At which strain along [001] under uniaxial stress does the density of Ge (diamond) reach 5.004 g/cm³, within 0.005 g/cm³? Calculations with PBE in CP2K answer this. Only the settings -2, -1, 0, +1 and +2 % are available for calculation.

A first calculation at 0 % yields 5.028 g/cm³. The current value is too high. It is known that stretching a crystal usually lowers its density, so the search shifts to +1 % and finds 5.004 g/cm³. The value falls inside the tolerance around the target, which ends the search after two runs.